# What biaxial strain in the (11-20) plane gives In2O3 (R-3c) the density we are after

Our target is a density of 7.170 g/cm³ for In2O3 (R-3c), within 0.010 g/cm³, and the setting to vary is the biaxial strain in the (11-20) plane. Each run is an r2SCAN calculation in the unnamed code. Any answer has to come from a short list, since runs are available at -1.5, -0.75, 0, +0.75 and +1.5 % and nowhere in between.

The opening run is made at 0 % and returns 7.231 g/cm³. At this point the value is too high. It is well established that stretching a crystal usually lowers its density, so +1.5 % is the sensible next step. It gives 7.118 g/cm³. If the last two results are joined by a straight line, the target lies at about +0.81 %. The nearest setting available, +0.75 %, gives 7.173 g/cm³. The result is within the tolerance, so the search finishes after three runs.